The target is a minimum direct gap of 1.777 eV for Al4TeSe2S (P3m1), with a tolerance of 0.009 eV. We vary the shear strain between [1-100] and [11-20] and compute each setting with r2SCAN+D4 in VASP. The crystal structures stem from an earlier relaxation with PBE+D3(BJ). Runs are possible only at 0, +0.75, +1.5 and +2.25 %, and the search therefore stays within this set.

We start at 0 % and obtain 1.879 eV. The value from the first run is too high. That run used an extreme setting, so the search moves to the one side left open and tries +1.5 %. The result is 1.796 eV. The last step goes the right way but not far enough, so we continue to +2.25 %. It gives 1.750 eV. Between the adjacent settings +1.5 % and +2.25 % the result passes the target of 1.777 eV, but neither value is close enough. The best available is +1.5 %, which gives 1.796 eV. A linear estimate puts the target at about +1.81 %.